Finding a crystal with a given band gap among crystals of space group R3m

Which of 14 crystals of space group R3m has a band gap of 5.316 eV, to within 0.200 eV? Calculations with PBEsol0 in VASP, one candidate at a time, answer this. Before these calculations, all structures had been relaxed using PBEsol.

Below, each candidate is listed with its known mean atomic mass.

| candidate | mean atomic mass (u) |
|---|---|
| PbTiO3 | 61 |
| Cs2PbI3Cl3 | 107 |
| Cs2SnI3Cl3 | 97 |
| GaAlP2 | 40 |
| Cs2GeI3Cl3 | 92 |
| SiGeSn2 | 85 |
| Sc2O3 | 28 |
| HgPb3Te3Se | 160 |
| ZnSiN2 | 30 |
| Cd3HgTe3Se | 125 |
| BaCaI2F2 | 78 |
| BaTiO3 | 47 |
| Cs2HfI3Cl3 | 103 |
| ScGaAsP | 55 |

The choice is guided by earlier results for crystals of space group R3m, in which candidates with a higher mean atomic mass mostly have a smaller band gap. The first candidate is Cs2PbI3Cl3, and its band gap comes out as 1.071 eV. This is below the target, so we move to a crystal with a lower mean atomic mass, namely Sc2O3 (28 u), which gives 5.302 eV. This is within tolerance. The answer is Sc2O3, with a value of 5.302 eV, found after two runs.